Among 10 crystals of space group Imma, one is sought whose formation energy equals −0.9911 eV/atom to within 0.0500 eV/atom. Candidates are calculated one by one with PBE in the unnamed plane-wave code.

Values of the mean nearest-neighbour distance from earlier calculations are given below for all candidates.

```
candidate  mean nearest-neighbour distance (Å)
SnSeS                                    2.656
MgAlInS4                                 2.480
YAlO3                                    1.974
ScInN2                                   2.278
TaCo2O4                                  1.995
Cd2AgCCl                                 2.460
MnZnNiO4                                 1.937
TiSnS4                                   2.482
VCrSe4                                   2.501
Co2SnO4                                  2.033
```

Among crystals of space group Imma, a larger mean nearest-neighbour distance has mostly gone with a higher formation energy in earlier results. The choice of candidates follows this.

The search starts with Cd2AgCCl, which gives 0.2694 eV/atom.

To bring the value down, a candidate with a smaller mean nearest-neighbour distance is taken: Co2SnO4, at 2.033 Å. The result is −1.0169 eV/atom.

This crystal fulfils the condition. The search ends after two runs.